Target lattice parameter b for LiCrS2 (C2/m): scan of pressure

The lattice parameter b of LiCrS2 (C2/m) is to reach 3.43 Å within 0.01 Å. The pressure needed is found by calculations with PBEsol in GPAW. The available settings are limited to 0, 1.5, 3 and 6 GPa.

First run at 0 GPa gives 3.45 Å. The value so far is too high. Since pressure usually shortens the lattice parameters, the next setting is 3 GPa, which gives 3.41 Å. A straight line through the last two results points to about 1.5 GPa. The nearest setting, 1.5 GPa, gives 3.43 Å. The search is complete after three runs, as this result lies within tolerance.